We search 10 films that contain vanadium for an electron affinity of 4.55 eV. The tolerance is 0.03 eV. Candidates are calculated one after the other with PBE in the unnamed plane-wave code. Known values of mean nearest-neighbour distance from earlier calculations:

| candidate | crystal structure | film | mean nearest-neighbour distance (Å) |
|---|---|---|---|
| TaVO5(100) | Pmn2_1 | 3.8 Å | 1.760 |
| Li2VO3(010) | Cc | 8.5 Å | 1.830 |
| V2Tl4O7(10-10) | P-3m1 | 15.8 Å | 1.998 |
| VMnO4(100) | Pmn2_1 | 5.7 Å | 1.736 |
| HfVO4(110) | I4_1md | 7.1 Å | 1.884 |
| VSiC2(11-20) | P3m1 | 7.8 Å | 1.864 |
| TiVO4(100) | Pmn2_1 | 7.3 Å | 1.781 |
| VSi3C4(11-20) | P3m1 | 7.8 Å | 1.847 |
| CsVAs2Te7(100) | C2 | 5.3 Å | 2.732 |
| LuVO4(110) | I4_1/amd | 10.0 Å | 1.804 |

Earlier results for films that contain vanadium show that a larger mean nearest-neighbour distance mostly goes with a smaller electron affinity. This guides the choice.

1. For VSiC2(11-20), the first candidate, the electron affinity is 4.36 eV.
2. Since this is too low, a crystal with a smaller mean nearest-neighbour distance is taken next: TaVO5(100), with a mean nearest-neighbour distance of 1.760 Å, which gives 4.72 eV.
3. By a straight line through the last two points, the target lies near a mean nearest-neighbour distance of 1.809 Å. We take LuVO4(110), with 1.804 Å, and obtain 4.92 eV.
4. For LuVO4(110), the value went the wrong way. The mean nearest-neighbour distance alone does not decide the result. We continue. Since the value is too high, we try VSi3C4(11-20). Its mean nearest-neighbour distance of 1.847 Å is larger. The result is 4.45 eV.
5. Below the target, the search moves to a smaller mean nearest-neighbour distance and takes Li2VO3(010) (1.830 Å). This gives 4.53 eV.

The tolerance is met. The search is complete after five runs.